Finding a crystal of chosen net spin moment per atom among films with (110) faces that contain palladium

Calculations with PBEsol in GPAW 26.7.0 are run on one candidate at a time to find which of 8 films with (110) faces that contain palladium has a net spin moment per atom of 0.61 μB, within 0.06 μB.

The table sets out the density of states near the Fermi level of every candidate, as known from earlier calculations.

| candidate | crystal structure | film | DOS within 0.2 eV of the Fermi level (states/eV per atom) |
|---|---|---|---|
| MnPd(110) | CsCl type | 17.4 Å | 0.50 |
| Mn2PdPt(110) | Pmmm | 8.9 Å | 0.47 |
| Ni3Pd(110) | Pmmm | 4.1 Å | 1.89 |
| FeCoPd(110) | I4mm | 5.8 Å | 1.08 |
| Co4AgPd(110) | – | 7 Å, Ag at the surface | 0.89 |
| Fe3Pd(110) | Fm-3m | 8.3 Å | 0.96 |
| CoNiPd2(110) | Pmm2 | 8.5 Å | 1.19 |
| MnCoNiPd(110) | Pmm2 | 6.4 Å | 0.96 |

Earlier results for films with (110) faces that contain palladium show that those with a higher density of states near the Fermi level mostly have a smaller net spin moment per atom, which guides the choice.

1. First comes Mn2PdPt(110). Its net spin moment per atom is 2.20 μB.
2. Above target. Next is Ni3Pd(110), whose density of states near the Fermi level is higher, at 1.89 states/eV per atom. It returns 0.62 μB.

This crystal is the one sought, and the search ends.